Goal: find which of 9 crystals that contain lithium has an electronic permittivity of 4.771, within 0.080. We calculate the electronic permittivity one candidate at a time with PBEsol in Quantum ESPRESSO 7.5. For each candidate, the minimum direct gap is already known from earlier calculations. The table collects these values.

| candidate | structure | minimum direct gap (eV) |
|---|---|---|
| LiHS | Pmc2_1 | 3.264 |
| Li6I3N | P-3m1 | 2.211 |
| NaLi2Sb | Heusler | 1.736 |
| Li6NCl3 | P-3m1 | 2.161 |
| Li2HfF6 | P-31m | 7.826 |
| Li2VCuS4 | P-42m | 1.546 |
| LiSi2N3 | Cmc2_1 | 5.502 |
| Li3P | P6/mmm | 1.457 |
| RbLiSe | P4/nmm | 2.441 |

For crystals that contain lithium, earlier results link a larger minimum direct gap to a lower electronic permittivity in most cases. That guides which candidate comes next. Starting candidate LiSi2N3. Result: 4.341. Below target, so a smaller minimum direct gap is next: RbLiSe (2.441 eV) gives 4.219. RbLiSe goes the wrong way despite its minimum direct gap. The minimum direct gap alone does not decide the outcome, and the search goes on. We need a higher value and turn to NaLi2Sb, with a smaller minimum direct gap of 1.736 eV. It returns 9.069. The linear estimate from the last two results points to a minimum direct gap near 2.361 eV. The closest remaining candidate is Li6I3N, at 2.211 eV. Result: 4.750. That settles it. This crystal is the one sought, found after four runs.